Which of the crystals of three elements meets a target band gap

Among 12 crystals of three elements, which one reaches a band gap of 5.055 eV, within 0.200 eV? Calculations with GLLB-SC in GPAW go through them one at a time. The geometries come from an earlier relaxation with PBEsol. Here is the mean atomic mass of every candidate, which is known beforehand.

```
candidate        mean atomic mass (u)
Mg3Te2S (I-4m2)                  60.0
AlGa7N8 (P3m1)                   39.2
TiWO5 (Pm)                       44.5
Cd4Te3S (P-43m)                 108.1
ZnSn2F6 (Immm)                   46.3
Ti2SnO6 (C222)                   34.5
ZnCdTe2 (P-4m2)                 108.2
Mg2TiO4 (Imma)                   22.9
PbTiO3 (Amm2)                    60.6
Na3CuO2 (Ibam)                   27.4
HfSnS4 (Imma)                    70.9
LiNO3 (R-3c)                     13.8
```

The choice is guided by a trend seen earlier for crystals of three elements: those with a higher mean atomic mass tend to have a smaller band gap. First up is TiWO5, which gives 2.850 eV. Below target. Next is LiNO3, chosen for its lower mean atomic mass (13.8 u), and it gives 5.546 eV. A linear estimate from the last two results points to a mean atomic mass of about 19.4 u. The closest remaining candidate is Mg2TiO4 (22.9 u), which gives 4.992 eV. This crystal meets the target, so the search is done.